This section finds the biaxial strain in the (0001) plane that gives Bi4Te3S3 (R3m) a density of 7.128 g/cm³, within 0.020 g/cm³. All runs used r2SCAN+D3(BJ) as implemented in VASP 6.6.1. Only -3, -1.5, 0, +1.5 and +3 % are available as settings for the runs.

A first calculation at 0 % yields 7.226 g/cm³. It is known that stretching a crystal usually lowers its density. The result so far was too high, so the next setting was +1.5 %. This gave 7.132 g/cm³. The search stops here, since the result matches 7.128 g/cm³ within the tolerance.